Searching crystals that contain lead for a wanted shear modulus

I looked for a crystal among 11 crystals that contain lead with a shear modulus of 64.05 GPa within 2.00 GPa, calculating one candidate at a time with MACE-MPA-0 in MACE.

For each candidate, the formation energy is known from previous calculations:

| candidate | structure | formation energy (eV/atom) |
|---|---|---|
| Fe2Co4SiPb | R-3m | -0.0052 |
| Pb6C5 | C2/m | 1.5551 |
| CdPbS2 | P4/mmm | -0.4644 |
| Ge3SnPb3C | Amm2 | 0.5344 |
| ZnPbSe2 | R-3m | -0.4569 |
| Ti2SnPbO6 | P4mm | -2.4788 |
| Si4Ge3Sn2Pb2C5 | Pm | 0.5226 |
| Si5PbN8 | Pm | -0.6732 |
| SnPb3Te3S | P4/mmm | -0.3743 |
| SrSc4PbO8 | Amm2 | -3.1769 |
| Li2Ta2PbO7 | I4/mmm | -2.5937 |

Among crystals that contain lead, a higher formation energy has mostly gone with a lower shear modulus in earlier results. That guided the choice here.

I started with Ti2SnPbO6. Its shear modulus comes out as 37.88 GPa. The value is too low, so a lower formation energy is needed. SrSc4PbO8, at -3.1769 eV/atom, gives 65.32 GPa. This is the crystal I was looking for, so the search ends here.